In this example, the question is which of 15 films with (11-20) faces has an electron affinity of 4.65 eV, within 0.04 eV. We calculate the electron affinity for one candidate at a time, using PBEsol in VASP.

Here is the band gap of every candidate, taken from earlier calculations:

| candidate | crystal structure | film | band gap (eV) |
|---|---|---|---|
| Cd2TeSe(11-20) | R3m | 4.5 Å | 1.93 |
| AlGa2Sb2As(11-20) | P3m1 | 8.5 Å | 0.68 |
| AlAgS2(11-20) | P3m1 | 15.7 Å | 1.54 |
| Zn2TeS(11-20) | P3m1 | 6.1 Å | 2.10 |
| Ga2SbP(11-20) | P3m1 | 8.1 Å | 1.02 |
| GaIn2AsP2(11-20) | P3m1 | 8.2 Å | 1.15 |
| AlGaInAs3(11-20) | P3m1 | 8.2 Å | 1.04 |
| AgBr(11-20) | wurtzite | 13.1 Å | 1.46 |
| CdGeP2(11-20) | R3m | 4.0 Å | 1.26 |
| Ga3In2SbAs4(11-20) | R3m | 6.3 Å | 0.23 |
| Al2In3As2P3(11-20) | R3m | 4.1 Å | 1.83 |
| AlInAsP(11-20) | R3m | 16.3 Å | 0.85 |
| GaInAs2(11-20) | P3m1 | 8.3 Å | 1.23 |
| ZnHgS2(11-20) | P3m1 | 3.9 Å | 2.22 |
| Al2GaSbAs2(11-20) | P3m1 | 8.3 Å | 0.81 |

What do earlier results for films with (11-20) faces tell us? Mostly, a larger band gap goes together with a smaller electron affinity, and we will let this guide the choice.

To start, we calculate Al2In3As2P3(11-20) and obtain 3.71 eV.

This is too low, so a crystal with a smaller band gap is taken next: Ga3In2SbAs4(11-20), with 0.23 eV. It gives 4.68 eV.

This crystal matches the target, which ends the search after two runs.